### Finding the biaxial strain in the (001) plane that gives PtO2 (Pnnm) a chosen minimum direct gap

We seek the biaxial strain in the (001) plane at which PtO2 (Pnnm) has a minimum direct gap of 0.92 eV, within 0.01 eV. The calculations use PBE in VASP. The available settings are -2.4, -1.2, 0, +1.2 and +2.4 %. No others can be used.

The first run is at 0 %. It gives 0.81 eV.

The result falls short of the target. We need a second point to see the trend. At -1.2 %, the value is 0.86 eV.

A straight line through the last two runs reaches the target at about -2.6 %. The nearest available setting is -2.4 %. It gives 0.92 eV.

The result is close enough to 0.92 eV. No further run is needed.